I sought the pressure at which the density of GeTeO4 (Cmmm) reaches 6.59 g/cm³ within 0.03 g/cm³, using PET-MAD-S 1.6 calculations in UPET 0.3.1. Calculations can be carried out only at the following settings: 0, 5, 10, 15 and 20 GPa.

The first run, at 0 GPa, gave 6.14 g/cm³. It is known that pressure raises the density. As my value so far was too low, I moved to 5 GPa, where the calculation gave 6.29 g/cm³. A straight line through the last two runs reaches the target at about 15.0 GPa. The nearest available setting is 15 GPa, which gave 6.57 g/cm³. This lies within the tolerance around the target of 6.59 g/cm³, so I ended the search after three runs.

Below, each of the runs described above appears in the order in which I performed it.

```
pressure (GPa),density (g/cm³)
0,6.14
5,6.29
15,6.57
```